### Finding the thickness of a film with (10-10) faces that gave CdSe (wurtzite) a set band gap

Calculations with PBE in VASP 6.6.1 were used to find the thickness of a film with (10-10) faces that brought the band gap of CdSe (wurtzite) to 1.07 eV, within 0.03 eV. Geometry: relaxed with PBEsol prior to the calculations recorded here. Only the settings 3.7, 7.5, 11.2 and 14.9 Å were available for runs.

First run at 11.2 Å: 1.21 eV. Since the value was too high and one run gave no direction, the next run was placed at 14.9 Å. Result: 1.09 eV. The search ended here, since the result was inside the tolerance. Total: two runs.